Using UPET and PET-OMat-S, the bulk modulus of 13 crystals that contain vanadium is calculated one candidate at a time until a value of 204.24 GPa within 7.00 GPa is found.

For each candidate, the formation energy has been obtained in earlier calculations. The values are as follows.

```
candidate,formation energy (eV/atom)
TaVMo8Si3Ge3 (C2),-0.2898
TaNb2VN4 (Pmm2),-1.1492
NbV4MoC6 (P-6m2),-0.1936
VCo6Si3Ge3 (P6mm),-0.3230
Ta3VN2 (P3m1),-0.8471
VN (WC type),-1.2327
Hf2VC3 (Immm),-0.7279
V3Bi3N8 (Pm),-0.0207
Nb3VWC5 (R3m),-0.3415
VMoGe4 (P2_1/m),-0.1256
Ta2VMoP4 (Pm),-0.7336
Nb3V3GeSn (Pmm2),-0.1403
TiV3Mn8 (P-4m2),-0.1737
```

Earlier results for crystals that contain vanadium show that those with a higher formation energy mostly have a lower bulk modulus. For crystals that contain vanadium, this is used to guide the choice.

1. A value of 215.31 GPa is calculated for the first candidate, TaVMo8Si3Ge3.
2. As the last value lies above the target, NbV4MoC6, with a higher formation energy of -0.1936 eV/atom, follows. It yields 309.42 GPa.
3. A step away from the target is seen for NbV4MoC6, against the rule of thumb. The formation energy is thus not all that matters. The search is resumed. With the result too high, V3Bi3N8 is calculated next, as its formation energy of -0.0207 eV/atom is higher. The value obtained is 54.62 GPa.
4. From a straight line through the two most recent points, a formation energy of about -0.1222 eV/atom is expected to meet the target. Among those left, VMoGe4 (-0.1256 eV/atom) is nearest, and its result is 139.04 GPa.
5. By linear estimate, the target corresponds to a formation energy of about -0.2066 eV/atom. The next candidate is therefore TiV3Mn8, whose formation energy is -0.1737 eV/atom. It gives 200.52 GPa.

The crystal sought is thereby found, and no further candidates are examined.